Among 10 crystals of two elements, I looked for one with a density of 8.994 g/cm³ within 0.300 g/cm³, calculating the density with PBEsol in VASP for one candidate at a time. The candidates and their known mean atomic masses are shown in the table below.

```json
[
  {"candidate": "C2O", "structure": "Pn-3m", "mean atomic mass (u)": 13.34},
  {"candidate": "HgTe", "structure": "P3_121", "mean atomic mass (u)": 164.09},
  {"candidate": "CuI", "structure": "NiAs type", "mean atomic mass (u)": 95.22},
  {"candidate": "TlF", "structure": "rock salt", "mean atomic mass (u)": 111.69},
  {"candidate": "Bi2Se3", "structure": "R-3m", "mean atomic mass (u)": 130.97},
  {"candidate": "B2O", "structure": "P-3m1", "mean atomic mass (u)": 12.54},
  {"candidate": "K3Ba", "structure": "Fm-3m", "mean atomic mass (u)": 63.66},
  {"candidate": "Ca3Ge2", "structure": "P-6m2", "mean atomic mass (u)": 53.10},
  {"candidate": "Ni5Si2", "structure": "Immm", "mean atomic mass (u)": 49.95},
  {"candidate": "MgW", "structure": "Pmma", "mean atomic mass (u)": 104.07}
]
```

The choice of candidates was guided by earlier results for crystals of two elements, in which a higher mean atomic mass was mostly accompanied by a higher density. I began with CuI and found a density of 7.116 g/cm³. With the result too low, I selected Bi2Se3, which has a higher mean atomic mass of 130.97 u. It yielded 7.721 g/cm³. Since the result is below the target, the next candidate was HgTe, with a higher mean atomic mass of 164.09 u. This gave 9.104 g/cm³. This matches the target of 8.994 g/cm³ within the tolerance, so the search ended here after three runs.